# On the strain along [001] under uniaxial stress required for a given volume per atom of ZrO2 (P4_2/nmc)

The aim was a volume per atom of 11.4 Å³ for ZrO2 (P4_2/nmc), to within 0.1 Å³, by adjusting the strain along [001] under uniaxial stress. The calculations used PBEsol in VASP. Calculations can only be run at the following settings: -3, -1.5, 0, +1.5 and +3 %.

At 0 %, the calculation gives 11.1 Å³.

Because stretching a crystal usually gives it more volume, and the current value is too low, the appropriate next step is +1.5 %. The run there gives 11.2 Å³.

Linearly, the target would be reached at about +4.5 %. The nearest setting available is +3 %, and it yields 11.4 Å³.

The target is met at +3 %, where the calculation gives 11.4 Å³. In total, three runs were made.